## Finding the pressure that gives TiTaAl2 (Pmmm) a chosen density

Calculations with SevenNet-0, run in SevenNet 0.13.0, can tell us at which pressure the density of TiTaAl2 (Pmmm) comes to 7.271 g/cm³, within a tolerance of 0.010 g/cm³. It helps to keep in mind that the calculations cover just 0, 1.5, 3 and 6 GPa, and nothing beyond these settings.

A first calculation at 0 GPa yields 7.131 g/cm³.

With the current result too low, physics offers a clear hint: pressure raises the density. Following that hint, the search moves to 1.5 GPa, which gives 7.206 g/cm³.

A straight line through the last two runs reaches the target at about 2.8 GPa. The nearest available setting is 3 GPa, which gives 7.274 g/cm³.

The target of 7.271 g/cm³ has now been reached closely enough, and the search finishes after three runs.

The table below lists every run described above, in the order in which it was carried out.

| pressure (GPa) | density (g/cm³) |
|---|---|
| 0 | 7.131 |
| 1.5 | 7.206 |
| 3 | 7.274 |